Finding a crystal with a chosen effective electron mass among crystals of space group P3m1

Using LAK calculations in VASP, one crystal at a time, we look among 11 crystals of space group P3m1 for an effective electron mass of 0.094 mₑ, within 0.020 mₑ. We start from structures that had already been relaxed with PBEsol.

From earlier calculations we have the minimum direct gap for each candidate. These values are shown below.

| candidate | minimum direct gap (eV) |
|---|---|
| AlIn2AsP2 | 1.6 |
| AlGaInN3 | 1.5 |
| MgCd5SeS5 | 1.9 |
| CsRbZrF6 | 7.7 |
| AlGaInAs3 | 1.0 |
| InBN2 | 1.3 |
| CsRbSnF6 | 6.5 |
| Zn3Be3Se5S | 3.2 |
| ScAlGaN3 | 2.7 |
| AuBiO2 | 1.2 |
| CaMgTe2 | 3.1 |

Among crystals of space group P3m1, earlier results show that a larger minimum direct gap mostly goes with a larger effective electron mass. This trend helps us decide which candidate to try next. For ScAlGaN3, our first candidate, the result is 0.527 mₑ. Since the result is too high, we choose AlGaInN3, whose minimum direct gap of 1.5 eV is smaller. The calculation gives 0.189 mₑ. A straight line through the last two results puts the target at a minimum direct gap of about 1.2 eV. Of the candidates left, AuBiO2 comes nearest with 1.2 eV, and it gives 0.703 mₑ. Contrary to our rule of thumb, AuBiO2 takes us further from the target. Clearly the minimum direct gap does not decide everything, and the search goes on. We are above the target and therefore move to a smaller minimum direct gap. For AlGaInAs3, at 1.0 eV, we find 0.087 mₑ. We have therefore found the crystal we were looking for, after four runs in total.